### Selecting from crystals that contain oxygen by Young's modulus

The task: find one of 12 crystals that contain oxygen whose Young's modulus is 175.60 GPa, within 7.00 GPa. We calculate candidates one by one with MACE-MPA-0 in MACE. For each candidate, earlier calculations provide the formation energy. We list these values below.

```
candidate          formation energy (eV/atom)
Sr2ZrPbO6 (P4/m)                      −2.6102
Mg3Zn4CdO8 (P3m1)                     −1.9563
LiAgO (R3m)                           −0.8987
Be3CdO4 (I-42m)                       −2.2293
Zr2TiSiO8 (Cmmm)                      −3.1233
Mg2Zn5CdO8 (Cm)                       −1.8064
Pd2SeO (Fmmm)                         −0.2903
BaSrZrRuO6 (Pmmm)                     −2.6299
AlInSO2 (P1)                          −1.8197
K3Ba2NaSn2O8 (P1)                     −1.8841
KLaZrTiO6 (P2/m)                      −3.1995
Zn2CuO3 (Cm)                          −1.2025
```

The choice follows a trend from earlier results for crystals that contain oxygen: a higher formation energy mostly comes with a lower Young's modulus. The first candidate is Pd2SeO. Its Young's modulus comes out as 52.36 GPa. This is too low. So we pick a crystal with a lower formation energy: AlInSO2, with −1.8197 eV/atom. It gives 89.01 GPa. The value falls short. We choose Zr2TiSiO8, whose formation energy of −3.1233 eV/atom is lower. The calculation yields 254.00 GPa. Fit a straight line to the last two results. The target sits at a formation energy of about −2.5039 eV/atom. Sr2ZrPbO6, with −2.6102 eV/atom, is the best match left and yields 173.43 GPa. That matches the target of 175.60 GPa, and we stop here after four runs.